Calculations with PBEsol, performed in VASP 6.6.1, are used to locate the strain along [11-20] under uniaxial stress at which Zr7C3N4 (R-3m) has a mean nearest-neighbour distance of 2.2781 Å, within 0.0005 Å. Calculations are available only at the following settings: -1.5, -1, -0.5 and 0 %.

The first run, at 0 %, gives 2.2853 Å. It is well established that stretching a crystal usually moves its atoms apart. As the current result was too high, the setting -0.5 % was the sensible next choice, and it returned 2.2818 Å.

A linear estimate from the two most recent results points to roughly -1.03 %. The closest setting that can be used is -1 %, and it yields 2.2784 Å. The result falls within the tolerance, which concludes the search.